For TaNb4N5 (Amm2), we search for the biaxial strain in the (001) plane that brings the density to 9.609 g/cm³, accepting any result within 0.020 g/cm³. All runs use PBEsol in VASP 6.6.1. Runs are available at 0, +0.75, +1.5 and +2.25 % and at no other settings.

At 0 %, the starting point, the calculation yields 9.710 g/cm³. The value obtained so far is too high. Since stretching a crystal usually lowers its density, the next run uses +1.5 %, which gives 9.505 g/cm³.

The linear estimate from the last two runs is about +0.74 %. The nearest setting we can use is +0.75 %, and it gives 9.608 g/cm³. The result is close enough to the target of 9.609 g/cm³, and no further runs are needed.